Which of 8 crystals that contain bismuth has a minimum direct gap of 1.431 eV, within 0.100 eV? This is answered by calculating the minimum direct gap of one candidate at a time, with r2SCAN in VASP. The following table collects the formation energy of the candidates, as found in earlier calculations.

```
candidate          formation energy (eV/atom)
Mg2Bi2O7 (C2/m)                       -1.5287
NbSn2BiO6 (Amm2)                      -1.7877
LaAl2BiO6 (Imm2)                      -2.9942
ScAl2BiO6 (P-3m1)                     -2.8343
ScGe4Bi3Te10 (Pm)                     -0.2785
Al3BiSbAs (P3m1)                      -0.2416
Si2Bi2O7 (Fd-3m)                      -2.0073
NaBeBi (P6_3/mmc)                     -0.1091
```

Within crystals that contain bismuth, previous results show an opposite trend between the two properties: as the formation energy increases, the minimum direct gap mostly decreases. The next candidate is chosen with this in mind.

NbSn2BiO6 is calculated first, with a result of 2.778 eV.

The last result is too high, so a crystal with a higher formation energy is next: ScGe4Bi3Te10, whose formation energy is -0.2785 eV/atom. It gives 0.526 eV.

Too low, so the next choice is Mg2Bi2O7, whose formation energy is lower (-1.5287 eV/atom). The result is 1.055 eV.

The closest result in this search was 1.055 eV, for Mg2Bi2O7. According to the results and the rule used to choose candidates, the wanted crystal would need a formation energy between -1.7877 eV/atom and -1.5287 eV/atom. Among the candidates not yet tried, none lies in that range, so the search closes without a match.